Selecting one of the crystals of four elements by its density of states near the Fermi level

Which of 8 crystals of four elements has a density of states near the Fermi level of 0.261 states/eV per atom, within 0.020 states/eV per atom? The density of states near the Fermi level is calculated for one candidate at a time, with rSCAN in Quantum ESPRESSO. Before the calculations, all structures were relaxed with PBE. The table below gives the known mean atomic mass of every candidate.

```
candidate    structure  mean atomic mass (u)
YVCoAu            Amm2                  98.9
AgAuB4C4          P2/m                  39.6
TiNi3Ru3W         Pmm2                  88.9
Ni2Pt2IrSi4       P3m1                  90.2
Ni2Pt2RuSi4       P3m1                  80.1
FeCoNi2B4           Pm                  34.4
BaSrNb2O6       P4/mmm                  50.7
BaCaNb2O6       P4/mmm                  45.9
```

For crystals of four elements, earlier results link a higher mean atomic mass with a higher density of states near the Fermi level in most cases. The choice of the next candidate followed this rule.

The first candidate is Ni2Pt2RuSi4. Its density of states near the Fermi level is 0.392 states/eV per atom. The result is above the target. So the next candidate has a lower mean atomic mass: BaSrNb2O6, at 50.7 u. It gives 0.254 states/eV per atom. This crystal is the one sought. The search needed two runs in total.